# The shear modulus of crystals that contain copper and the search for a target value

The search is among 12 crystals that contain copper. The target is a shear modulus of 81.8 GPa, within 1.0 GPa. Calculations are made singly, with PET-OMAD-S in UPET. Earlier work provides volume per atom for each candidate, as listed in the following table.

\begin{tabular}{lrr}
\hline
candidate & structure & volume per atom (Å³) \\
\hline
AlCuAg & R3m & 14.5 \\
Ba2CuIO2 & R-3m & 27.1 \\
Ga2CuPSe2 & I-4m2 & 21.0 \\
TiAl4Cu & I4/mmm & 18.2 \\
Zn3CuAg & P3m1 & 15.3 \\
TaCu3Te4 & P-43m & 25.2 \\
AlCuIr & half-Heusler & 14.9 \\
Cu3AgBr4 & Pm-3m & 19.6 \\
TiCu2HgTe4 & I-42m & 28.3 \\
KCuTe & P6\_3/mmc & 28.0 \\
CuRu & R-3m & 12.6 \\
ZrInCu2 & Heusler & 15.9 \\
\hline
\end{tabular}

The choice is guided by earlier results for crystals that contain copper. In these, a larger volume per atom mostly went with a lower shear modulus.

First, Ba2CuIO2 is calculated. The result is 13.1 GPa. The result is too low. A smaller volume per atom is therefore sought. CuRu is chosen (12.6 Å³), and it gives 81.2 GPa. This is the crystal that was looked for, and the search ends.